# Search among crystals that contain nitrogen by band gap

Which of 13 crystals that contain nitrogen has a band gap of 0.62 eV, within 0.10 eV? The band gap is calculated for one candidate at a time with r2SCAN+D3(BJ)-ATM in the unnamed plane-wave code. With r2SCAN, the crystal structures had been relaxed prior to the calculations reported here. Known values of mean atomic mass for all candidates:

```
candidate    structure  mean atomic mass (u)
Ca4GeN4         P2_1/c                    32
In5As3N2           R3m                    83
Ta2Nb3N5          R-3m                    71
In4As2PN            Cm                    82
Mg2SiGeN4         P2_1                    26
Si2Ge3SnN8          Pm                    36
Ge2SiN4             Cc                    33
Ca3LiMgB3N6       R-3m                    19
In4As2PN            P1                    82
Zr2Nb3N5          R-3m                    53
Nb3Ru2N5          R-3m                    55
Al2In3N5           R3m                    47
CuCSN           P6_3mc                    30
```

Earlier results for crystals that contain nitrogen show that those with a higher mean atomic mass mostly have a smaller band gap. This guides the choice of candidates. The first candidate is Si2Ge3SnN8, with a band gap of 2.74 eV. Since the result is too high, the next candidate has a higher mean atomic mass. Ta2Nb3N5, with 71 u, gives 0.00 eV. For Nb3Ru2N5, chosen for its lower mean atomic mass of 55 u after a result that was too low, the calculation gives 0.00 eV. The next candidate, Al2In3N5, has a lower mean atomic mass (47 u), as the last result was too low. It gives 0.62 eV. This is the crystal that was looked for, and the search ends here.